Which strain along [11-20] under uniaxial stress gives Mg5Zn2O7 (R-3m) a mean nearest-neighbour distance of 2.088 Å, within 0.002 Å? Runs with rigid-ion Morse in LAMMPS settle it. The available settings are 0, +1.5, +3 and +4.5 %, and no others.

The first run, at 0 %, gives 2.107 Å. Since the first run, at an extreme setting, came out too high, the search can only move in one direction. +3 % is next and yields 2.087 Å. The result is close enough to 2.088 Å, and the search ends here.